The biaxial strain in the (010) plane is sought at which Fe2NiPt (Cmmm) has a volume per atom of 13.062 Å³, to within 0.030 Å³. The volume per atom is calculated with MACE-MPA-0 using MACE 0.3.16. Calculations are available only at the following settings: -3, -1.5, 0, +1.5 and +3 %.

At 0 %, the first run yields 12.909 Å³. It is known that stretching a crystal usually gives it more volume. As the value was too low, the search moved to +3 %, and the result was 13.227 Å³. A linear estimate based on the last two runs points to about +1.4 %, and the nearest available setting, +1.5 %, yields 13.061 Å³. The result agrees with the target of 13.062 Å³ within the tolerance, so no further runs were made.